An effective electron mass of 0.33 mₑ, within 0.01 mₑ, is the target. The 13 candidates are crystals of space group P3m1, and each is calculated individually with WC in GPAW. The structures were not relaxed at the level used here. They were relaxed beforehand with PBEsol.

The table below lists the minimum direct gap for each candidate. The values come from earlier calculations.

```
candidate	minimum direct gap (eV)
Si7SnC8	2.4
Mg5HgTeSe5	0.6
LiCuBrCl	1.0
ZnPb2Se3	1.2
Cd6SeS5	0.6
ZrSi7C8	1.0
Zn3Cd3SeS5	1.1
MgZn2Se3	1.4
ScGaN2	2.3
Si3GeC4	3.2
Cd2HgS3	0.3
Mg2HgS3	1.0
Zn2HgS3	0.6
```

Within crystals of space group P3m1, earlier results show a trend. Those whose minimum direct gap is larger mostly have an effective electron mass that is larger. This trend guides which candidate is taken next.

Beginning with Zn3Cd3SeS5, the calculated effective electron mass is 0.12 mₑ.

Being below the target, this calls for a candidate with a larger minimum direct gap. ScGaN2, at 2.3 eV, gives 0.21 mₑ.

A result that is too low calls for a larger minimum direct gap. The candidate Si7SnC8 has 2.4 eV. It yields 0.39 mₑ.

The search ended after three runs without a match. The results so far and the rule that guided the search place the wanted crystal at a minimum direct gap between 2.3 eV and 2.4 eV. None of the untried candidates has a minimum direct gap in that interval. The closest result was that of Si7SnC8, at 0.39 mₑ.